For WN (WC type) I look for the biaxial strain in the (0001) plane that brings the density to 15.829 g/cm³ within 0.030 g/cm³. The runs are PET-MAD-S 1.6 calculations done in UPET. I can only run calculations at the following settings: -1, 0, +1 and +2 %.

A first calculation at 0 % yields 16.211 g/cm³.

The value so far is too high. Since stretching a crystal usually lowers its density, I move to +1 %, which gives 16.024 g/cm³.

A linear estimate from the last two runs puts the target near +2.0 %. I run at +2 %, the closest available setting, and get 15.835 g/cm³.

With this value inside the tolerance, the search is complete after three runs.